The goal is an elastic constant C12 of 212 GPa, to within 7 GPa, among 14 crystals that contain silver. Candidates are calculated one after another with PBEsol in the unnamed plane-wave code. Table: formation energy of each candidate, from earlier calculations.

```json
[
  {"candidate": "AgGaS2", "structure": "I-42d", "formation energy (eV/atom)": -0.531},
  {"candidate": "Ag3Au", "structure": "Fm-3m", "formation energy (eV/atom)": -0.005},
  {"candidate": "TiCu2Ag", "structure": "I-4m2", "formation energy (eV/atom)": 0.040},
  {"candidate": "AlCu2Ag", "structure": "P-3m1", "formation energy (eV/atom)": -0.015},
  {"candidate": "Cu2AgIr", "structure": "I-4m2", "formation energy (eV/atom)": 0.329},
  {"candidate": "AlCu2AgTe4", "structure": "I-42m", "formation energy (eV/atom)": -0.122},
  {"candidate": "Ag3Pt", "structure": "P6_3/mmc", "formation energy (eV/atom)": 0.029},
  {"candidate": "LiIn2AgTe4", "structure": "I-4", "formation energy (eV/atom)": -0.400},
  {"candidate": "Ag2Pd7", "structure": "P-31m", "formation energy (eV/atom)": -0.007},
  {"candidate": "NiAgRu2", "structure": "I4/mmm", "formation energy (eV/atom)": 0.500},
  {"candidate": "Ag2HgSiTe4", "structure": "I-42m", "formation energy (eV/atom)": -0.064},
  {"candidate": "Cu2AgAsSe4", "structure": "I-42m", "formation energy (eV/atom)": -0.094},
  {"candidate": "LiAgB2O4", "structure": "I-4", "formation energy (eV/atom)": -1.877},
  {"candidate": "Ag3Au", "structure": "Cu3Au type", "formation energy (eV/atom)": -0.048}
]
```

Among crystals that contain silver, a higher formation energy has mostly gone with a higher elastic constant C12 in earlier results, and the search uses this.

LiAgB2O4 comes first and gives 106 GPa. Since that is too low, AgGaS2, with a higher formation energy of −0.531 eV/atom, is next. Result: 65 GPa. With AgGaS2 the result moved the wrong way, which shows that the formation energy does not account for everything. Since that is too low, NiAgRu2, with a higher formation energy of 0.500 eV/atom, is next. Result: 217 GPa. This crystal is the one sought, and the search ends here.